This section reports on a search for the pressure at which SiS2 (P3_221) attains a birefringence of 0.184, with a tolerance of 0.001. All runs use PBEsol in the unnamed code. It should be noted that results can be obtained only at 0, 1.5, 3 and 4.5 GPa.

The initial run was made at 0 GPa and produced 0.168.

The starting setting was the most extreme one available. Its value fell short of the target. Settings on the far side do not exist, so the search moved the other way. With 1.5 GPa, the value is 0.178.

On a straight-line estimate through the last two results, the target lies at about 2.4 GPa. The next run was therefore made at 3 GPa, the nearest possible setting, and gave 0.184.

The search is therefore complete, having required three runs in total.